Problem: which of 15 crystals of space group Pm has an effective hole mass of 1.627 mₑ, to within 0.060 mₑ? We calculate the effective hole mass with PBE in VASP, one candidate at a time.

Earlier calculations give the band gap of each candidate, as listed in the table below.

| candidate | band gap (eV) |
|---|---|
| Al2GaSb2As | 0.37 |
| Al4Ga3BN8 | 3.03 |
| AlGa2In3P6 | 0.97 |
| SiGe2SnO8 | 1.40 |
| MgZnCd2Se4 | 1.00 |
| Cu5AgI6 | 1.06 |
| Al5GaSb4AsP | 0.46 |
| LaLu2YO6 | 3.54 |
| TiSi2SnO8 | 1.55 |
| Pb8Te3Se3S2 | 0.75 |
| Ga2In4AsP5 | 0.32 |
| ScGaSb2Te5Se | 0.46 |
| Mg3ZnSn2O8 | 2.27 |
| Zr2As3PS12 | 0.96 |
| Zn8Te3Se2S3 | 0.84 |

In earlier work on crystals of space group Pm, crystals with a larger band gap mostly had a larger effective hole mass. We rely on this trend, within crystals of space group Pm, to pick the next candidate.

For Mg3ZnSn2O8, the first crystal we calculate, the effective hole mass is 3.661 mₑ. The value exceeds the target, so Ga2In4AsP5, with a smaller band gap of 0.32 eV, comes next and gives 0.095 mₑ. From the last two results, a linear estimate gives a band gap of about 1.16 eV. Among the crystals not yet calculated, Cu5AgI6 is closest with 1.06 eV. Its result is 0.427 mₑ. With the value too low, the next choice is TiSi2SnO8, which has a larger band gap of 1.55 eV and gives 1.608 mₑ. This crystal matches the target of 1.627 mₑ, and the search ends after four runs.